The aim is to find the number of layers at which GeS (Pnma) has a minimum direct gap of 2.318 eV, within 0.030 eV. Method: HSE06 in VASP 6.6.1. The crystal structures were relaxed beforehand with rVV10. The search is limited to 1, 2, 3 and 4 layers, as runs at other settings are not possible.

Starting at 1 layer gives 2.642 eV. Starting at the extreme setting left a value that is too high. Every remaining setting lies on one side. The next run uses 3 layers and gives 2.186 eV.

Since the target falls between 1 layer and 3 layers, a run at 2 layers follows. It gives 2.300 eV. This is within the tolerance of the target, so the search ends.